This section determines, by r2SCAN calculations in VASP 6.6.1, the share of Sb replaced by As for which the lattice parameter b of Al5Ga3Sb8 (Cm) is 8.276 Å, within 0.030 Å. The admissible settings for a run are limited to 0, 12.5, 62.5, 75 and 100 %.

At 12.5 %, the first run yields 8.637 Å. The result exceeds the target, but one run does not indicate the direction of change. A second run at 0 % gives 8.721 Å. Drawing a straight line through the two latest results gives about 66 % for the target. The run is made at 62.5 %, the nearest available setting, and yields 8.287 Å. This result lies within the tolerance, and the search ended.